This search covered 9 crystals of three elements and sought a Fermi velocity of 3.978 ×10⁵ m/s, within 0.100 ×10⁵ m/s. Each candidate was calculated individually with HSE06 using the unnamed plane-wave code. All calculations used structures previously relaxed with r2SCAN. The table below gives the known mean atomic mass of each candidate.

```
candidate,structure,mean atomic mass (u)
ScPd2Sn,Heusler,94.1
ZrTiN2,P-6m2,41.8
VSiC2,R3m,25.8
WSiC2,R3m,59.0
MoSiC2,R3m,37.0
TiPd2Sn,Heusler,94.9
LuPd2Sn,Heusler,126.6
NbSiC2,R3m,36.3
VMoN2,P-6m2,43.7
```

Previous results on crystals of three elements showed the mean atomic mass and the Fermi velocity mostly rising together, those with a higher mean atomic mass having a higher Fermi velocity. This guided the search. The calculation for VSiC2, the first candidate, yielded 3.691 ×10⁵ m/s. This result was too low, so a crystal with a higher mean atomic mass was taken next: MoSiC2, with 37.0 u, gave 4.126 ×10⁵ m/s. The last two results, joined by a straight line, pointed to a mean atomic mass of about 33.2 u. Among those left, NbSiC2 was closest at 36.3 u, and it gave 3.930 ×10⁵ m/s. This value fell within the tolerance, so the crystal was accepted and the search was concluded.